### Search among films with (010) faces for a target density of states near the Fermi level

Calculations with r2SCAN in the unnamed plane-wave code were run on 9 films with (010) faces, one at a time, to find one whose density of states near the Fermi level reached 0.467 states/eV per atom within 0.030 states/eV per atom.

The mean nearest-neighbour distance of each candidate was already known from earlier calculations:

```
candidate	crystal structure	film	mean nearest-neighbour distance (Å)
Hf2TiCN2(010)	Imm2	6.8 Å	2.169
Co2NF(010)	C2/m	8.5 Å	1.883
TiMo(010)	–	12 Å, Ti at the surface	2.680
TiNbMo2(010)	Imm2	6.7 Å	2.639
TiVSi4(010)	Amm2	3.5 Å	2.406
TiPtSi2(010)	Pmc2_1	9.4 Å	2.400
Ti5Si3C2(010)	–	9 Å, C at the surface	2.131
TiSi(010)	Cmmm	8.2 Å	2.640
HfTa2NbC4(010)	C2/m	6.3 Å	2.111
```

The next candidate was chosen using earlier results for films with (010) faces, in which a larger mean nearest-neighbour distance mostly came with a higher density of states near the Fermi level.

Started with Ti5Si3C2(010), which gave 0.369 states/eV per atom.

To bring the value up toward the target, a larger mean nearest-neighbour distance was tried: Hf2TiCN2(010), at 2.169 Å, which gave 0.294 states/eV per atom.

Against the rule of thumb, the value for Hf2TiCN2(010) moved further from the target. So the mean nearest-neighbour distance was not the only factor, and the search continued. Result too low. Moved to a larger mean nearest-neighbour distance with TiPtSi2(010) (2.400 Å): 0.487 states/eV per atom.

That matched the target of 0.467 states/eV per atom within the tolerance, and the search among crystals stopped here.